Target: a mean nearest-neighbour distance of 2.3095 Å for CoSi2 (fluorite), within 0.0008 Å, set by thickness of a film with (111) faces. Runs use PET-OMat-S in UPET. Runs can be performed at 6.1, 9.2, 12.3 and 15.3 Å and at no other setting.

First run: 6.1 Å, with 2.2940 Å. Since the first run, at an extreme setting, came out too low, only the settings on one side remain. Setting 9.2 Å follows and gives 2.3037 Å. The last step fell short in the right direction, so 15.3 Å, further on, comes next: 2.3099 Å. This meets the target within the tolerance, and no further runs are needed.